I look for a band gap of 3.250 eV, within 0.100 eV, among 12 films that contain aluminium. Each candidate is calculated separately with PBE in VASP.

I start from the mean nearest-neighbour distances calculated earlier for each candidate.

| candidate | crystal structure | film | mean nearest-neighbour distance (Å) |
|---|---|---|---|
| Al2InAs3(010) | Imm2 | 12.4 Å | 2.50 |
| AlN(0001) | P6_3/mmc | 10.4 Å | 1.91 |
| Al4C3(11-20) | R-3m | 5.0 Å | 1.96 |
| Al2O3(100) | – | 12 Å, Al at the surface | 1.80 |
| YAlNi(10-10) | P-62m | 12.1 Å | 2.64 |
| AlGa2As2N(100) | I-4m2 | 3.8 Å | 2.17 |
| AlGaO3(0001) | R-3 | 8.9 Å | 1.87 |
| Al3Co2(0001) | – | 12 Å, Co at the surface | 2.49 |
| Al10Ga5As9P6(100) | – | 10 Å, P at the surface | 2.42 |
| AlAuO2(11-20) | P6_3/mmc | 7.3 Å | 1.91 |
| Al2CoNi2(010) | Imm2 | 3.5 Å | 2.39 |
| AlCo2Si2(0001) | P-3m1 | 4.6 Å | 2.34 |

For films that contain aluminium, I know from earlier results that the band gap is mostly smaller when the mean nearest-neighbour distance is larger. I pick candidates accordingly.

First candidate: Al10Ga5As9P6(100). Result: 0.857 eV.

That is below the target. Next is Al4C3(11-20), with a smaller mean nearest-neighbour distance of 1.96 Å. Result: 0.273 eV.

The rule of thumb fails for Al4C3(11-20): its result moved away from the target. The mean nearest-neighbour distance alone is not enough. I continue. We are below the target, so we look for a smaller mean nearest-neighbour distance. The choice falls on Al2O3(100), with 1.80 Å, which gives 4.267 eV.

The last two results, joined by a straight line, point to a mean nearest-neighbour distance of about 1.84 Å. I pick AlGaO3(0001), at 1.87 Å, and get 3.452 eV.

Too high. Moving to a larger mean nearest-neighbour distance, the next choice is AlN(0001) (1.91 Å), which yields 3.281 eV.

This crystal fits, which ends the search.